# Adjusting the share of In replaced by Sc to reach a set mean nearest-neighbour distance in InN (zinc blende)

To establish the share of In replaced by Sc that gives InN (zinc blende) a mean nearest-neighbour distance of 2.127 Å (tolerance 0.003 Å), a series of r2SCAN calculations was performed with the unnamed code. Runs are available at 0, 25, 50, 75 and 100 % and at no other settings.

We began at 75 %, which yielded 2.113 Å. With the value too low and only one run available, the direction was uncertain, so a second calculation was carried out at 25 %. It gave 2.125 Å. The result is within the tolerance, and no further runs were needed. In total the search took two runs.